## Exercise: the number of layers that gives GeC (P6_3/mmc) a chosen electron affinity

Exercise: at which number of layers does the electron affinity of GeC (P6_3/mmc) reach 4.54 eV, within 0.08 eV? Calculations with rev-vdW-DF2 in Quantum ESPRESSO 7.5 answer this. The available settings are limited to 1, 2, 3 and 5 layers.

At 1 layer, the first run gives 2.97 eV.

The first run, at an end of the range, falls short, so the remaining candidates all lie on one side of it. The next, 2 layers, yields 4.00 eV.

The last step went the right way but not far enough, so the next run is at 5 layers, further on. It gives 4.56 eV.

This matches 4.54 eV within the tolerance, which ends the search.

All runs described above appear in the table below, in the sequence in which they were carried out.

<table>
<tr><th>layers</th><th>electron affinity (eV)</th></tr>
<tr><td>1</td><td>2.97</td></tr>
<tr><td>2</td><td>4.00</td></tr>
<tr><td>5</td><td>4.56</td></tr>
</table>